## Searching crystals that contain indium for a desired maximum zone-centre phonon frequency without LO shift

Our target is a maximum zone-centre phonon frequency without LO shift of 625 cm⁻¹, within 20 cm⁻¹, among 10 crystals that contain indium. Candidates are calculated one at a time with PET-MAD-S 1.6 in UPET.

The mean atomic mass is already known for every candidate and is listed below.

```
candidate           mean atomic mass (u)
In2BAs2N (P3m1)                     67.4
AlInCdTe4 (I-4)                    109.2
InPd2Sb (P-6m2)                    112.4
AlIn2SbN2 (Imm2)                    67.7
In3Sb2As (Imm2)                    110.5
Al2InBAs4 (R3m)                     59.9
BaIn3 (Cu3Au type)                 120.4
LiIn2Cu (F-43m)                     75.0
GaInP2 (P-4m2)                      61.6
Li4InGe (P-6m2)                     35.9
```

In earlier results for crystals that contain indium, candidates with a higher mean atomic mass mostly had a lower maximum zone-centre phonon frequency without LO shift, so we let the mean atomic mass steer the search.

Calculating InPd2Sb first, we find a maximum zone-centre phonon frequency without LO shift of 200 cm⁻¹.

Since the value is too low, the next candidate should have a lower mean atomic mass. We chose In2BAs2N, with 67.4 u, and found 953 cm⁻¹.

To bring the result down, we pick a crystal with a higher mean atomic mass, namely In3Sb2As (110.5 u), and obtain 208 cm⁻¹.

The result falls short of the target, which points to a lower mean atomic mass. We therefore take AlIn2SbN2 (67.7 u) and obtain 627 cm⁻¹.

The result falls within the tolerance, so this is the crystal the search was after.